### Finding a crystal with a required minimum direct gap among crystals that contain germanium

Here we search 11 crystals that contain germanium for one with a minimum direct gap of 2.5 eV, accepting a deviation of 0.1 eV. The calculations, made one candidate at a time, use AM05 in VASP.

The table below gives the mean atomic mass of each candidate, which is known in advance.

| candidate | mean atomic mass (u) |
|---|---|
| TiGeO4 (I-4m2) | 30.75 |
| ScAuGe (half-Heusler) | 104.85 |
| GeO2 (P6_3/mmc) | 34.88 |
| TaAlGe2O6 (Fm-3m) | 44.92 |
| TiCd2GeO6 (R3) | 44.13 |
| HfGeSO2 (P4/mmm) | 63.04 |
| SiGe (Pmc2_1) | 50.36 |
| GeC3O8 (C2) | 19.72 |
| Hf2SiGeO8 (I-4) | 48.81 |
| ZrSiGe2O8 (Cmmm) | 32.71 |
| HfZn2GeO6 (R3) | 47.79 |

Among crystals that contain germanium, a higher mean atomic mass has mostly gone together with a smaller minimum direct gap in earlier results. This helps us decide which candidate to try next. For the first run we choose ZrSiGe2O8, and obtain 2.1 eV. The result falls short of the target. Following the rule of thumb, we move to a lower mean atomic mass and calculate TiGeO4, whose mean atomic mass is 30.75 u. The result is 2.6 eV. This crystal therefore meets the target of 2.5 eV, and the search is complete. It took two runs.